We look for the biaxial strain in the (001) plane that brings the density of KLaSn2O6 (I-42m) to 6.462 g/cm³, within 0.020 g/cm³, using PBEsol calculations in VASP. Only the settings -2, -1, 0, +1 and +2 % are available for runs.

The search starts at 0 %, which gives 6.413 g/cm³. So far the value is too low, and stretching a crystal usually lowers its density. Hence the next run uses −1 %. Result: 6.494 g/cm³. Neither −1 % nor 0 %, which are neighbours, gives a result within the tolerance of the target, although 6.462 g/cm³ lies between their results. The best is −1 % at 6.494 g/cm³. Interpolating linearly gives about −0.6 % for the target.